### Determination of the pressure required for a target mean nearest-neighbour distance in CsLiZnF4 (P4/mmm)

Calculations at the PET-OMAD-S level with UPET were used to find the pressure for which the mean nearest-neighbour distance of CsLiZnF4 (P4/mmm) equals 2.167 Å to within 0.004 Å. No runs are possible at settings other than 0, 2, 4, 6 and 8 GPa.

The first calculation, performed at 4 GPa, yielded 2.123 Å. The value obtained so far was too low. Since pressure usually brings the atoms closer together, the search moved to 2 GPa, which gave 2.143 Å. The target is reached at about -0.4 GPa according to a straight line through the last two results. At 0 GPa, the closest available setting, 2.167 Å was found. The target of 2.167 Å is thus met within the tolerance, and the search was concluded after three runs.

For reference, the runs discussed above are tabulated below in the order in which they were made.

```
pressure (GPa)  mean nearest-neighbour distance (Å)
4                                             2.123
2                                             2.143
0                                             2.167
```